The question is which of these 10 point defects in crystals that contain sulfur has a change in volume per atom of 1.200 %, within 0.100 %. The change in volume per atom is calculated with PET-OMat-S+D3(BJ) in UPET 0.3.1, one candidate at a time. Here is the distance to the site's neighbours of each candidate, taken from earlier calculations:

```
candidate  crystal structure                      defect  mean distance to neighbours (Å)
In4Se3S                 P3m1  Al-doped, cell of 32 atoms                           2.4259
W2TeSe2S                P3m1                      25% Br                           2.7226
HfSnS4                 P-3m1   N-doped, cell of 24 atoms                           2.0704
W3MoSe3S5                 Cm                       20% P                           2.4499
WMoSe2S2                P3m1  As-doped, cell of 48 atoms                           2.5715
Sb2Te2S                  R3m  Bi-doped, cell of 35 atoms                           3.1333
ZrHfTiS6                P3m1   N-doped, cell of 36 atoms                           2.0713
TiPb2S6                P-3m1                     16.7% N                           2.3147
Zn4SeS3                 P3m1                    8.33% As                           2.3612
WMoS4                   Pmma  Re-doped, cell of 24 atoms                           2.3931
```

For point defects in crystals that contain sulfur, earlier results link a larger distance to the site's neighbours to a larger change in volume per atom in most cases. This is used to pick the next candidate.

I started with Al-doped In4Se3S and got a change in volume per atom of -1.162 %. That is too low, so the next pick has a larger distance to the site's neighbours: W2TeSe2S with 25% Br, with 2.7226 Å. It gives 1.266 %. The value is acceptably close to 1.200 %, which makes this crystal the answer.